I want to find the biaxial strain in the (001) plane at which TiSi3C4 (P-4m2) has a mean nearest-neighbour distance of 1.913 Å, within 0.001 Å. For this I use PBEsol in Quantum ESPRESSO. My calculations are limited to the following settings: -2, -1, 0, +1 and +2 %.

Starting at 0 %, I find 1.906 Å. Since the value is too low and stretching a crystal usually moves its atoms apart, I shift to +2 %. The result there is 1.920 Å. A linear estimate based on the last two runs points to about +1.0 %. At +1 %, the nearest available setting, the result is 1.913 Å. The result lies within the tolerance of the target, so I am done after three runs.